We search for the strain along [0001] under uniaxial stress that brings the maximum zone-centre phonon frequency without LO shift of SiC (R3m) to 996.09 cm⁻¹ ± 3.00 cm⁻¹, using r2SCAN in the unnamed plane-wave code. No settings other than -2, -1, 0, +1 and +2 % can be run.

The search begins at +2 %, with a result of 929.13 cm⁻¹. Since the first run, at the extreme setting, came out too low, the search can only move in one direction. +1 % comes next and gives 946.30 cm⁻¹.

A linear estimate from the last two points gives about -1.9 %. The closest setting available, -2 %, gives 994.83 cm⁻¹. With the result this close to 996.09 cm⁻¹, within the tolerance, no further runs are needed. The search took three runs.